To find a crystal with a substitution energy of 1.745 eV, within 0.200 eV, among 15 antimony-doped crystals, we calculate the substitution energy of the candidates one by one, with SevenNet-l3i5+D3(BJ) in SevenNet.

The following table lists the change in volume per atom for each candidate, taken from earlier calculations.

```
candidate	crystal structure	defect	change in volume (%)
Ga2CuAgTe2Se2	C2	Sb-doped, cell of 40 atoms	-0.1
FeSe2	Pnnm	Sb-doped, cell of 24 atoms	1.9
WMo3Se4S4	R3m	Sb-doped, cell of 24 atoms	1.2
BaGa4Se7	Pc	Sb-doped, cell of 24 atoms	1.9
Si3N4	P6_3/m	Sb-doped, cell of 28 atoms	4.2
ZrHfGe2O8	I-4m2	Sb-doped, cell of 36 atoms	2.2
W4Te3Se5	P3m1	Sb-doped, cell of 36 atoms	0.0
Si2GeSnO8	Cmmm	Sb-doped, cell of 48 atoms	1.7
Mg6SeS5	P3m1	Sb-doped, cell of 48 atoms	0.9
Mo2Se3S	P3m1	Sb-doped, cell of 36 atoms	1.4
Be4TeO7	F-43m	Sb-doped, cell of 48 atoms	4.7
Mo4Te3Se5	P3m1	Sb-doped, cell of 36 atoms	-0.1
GeSn3O8	Immm	Sb-doped, cell of 24 atoms	1.5
Cu3PS4	Pmn2_1	Sb-doped, cell of 32 atoms	2.4
SnSe2	CdI2 type	Sb-doped, cell of 27 atoms	-0.4
```

For antimony-doped crystals, earlier results suggest that where the change in volume per atom is larger, the substitution energy is mostly higher as well. That points us toward the next candidate.

1. The search begins with Sb-doped ZrHfGe2O8, whose substitution energy turns out to be 2.585 eV.
2. The result exceeds the target. Next comes Sb-doped GeSn3O8, with a smaller change in volume per atom of 1.5 %, and it gives 1.298 eV.
3. The straight line through the two most recent results meets the target at a change in volume per atom near 1.7 %. So Sb-doped Si2GeSnO8 is next, at 1.7 %, and it gives 1.728 eV.

The search is complete after three runs, since this crystal meets the requirement.